**Picking out a crystal with the right maximum zone-centre phonon frequency without LO shift from crystals of space group I4/mmm**

We have 10 crystals of space group I4/mmm, and we want to find one with a maximum zone-centre phonon frequency without LO shift of 266.2 cm⁻¹, within 40.0 cm⁻¹. The maximum zone-centre phonon frequency without LO shift is calculated with PBEsol in VASP 6.6.1, one candidate at a time. Here are the candidates together with their volumes per atom, taken from earlier calculations.

```
candidate  volume per atom (Å³)
HfTi2CN2                   10.4
NiCuSn                     14.4
LuAu2                      19.3
TiPd2                      14.9
LaNi2B2C                   11.4
Ag3Cl2F                    18.4
TaAl3                      15.6
Al4Pt                      15.5
Li2Ag3                     15.4
Li2PdH4                     9.0
```

When we choose among the candidates, a pattern from earlier results helps. In crystals of space group I4/mmm, those with a larger volume per atom mostly have a lower maximum zone-centre phonon frequency without LO shift.

The first candidate is LuAu2. Its maximum zone-centre phonon frequency without LO shift comes out as 134.7 cm⁻¹. Since the value is too low, a crystal with a smaller volume per atom is chosen next. This is TaAl3, with 15.6 Å³, and it gives 360.8 cm⁻¹. To bring the value down, a crystal with a larger volume per atom is needed. Ag3Cl2F, with a volume per atom of 18.4 Å³, gives 282.7 cm⁻¹. That is within the tolerance, which means we have found the crystal we wanted.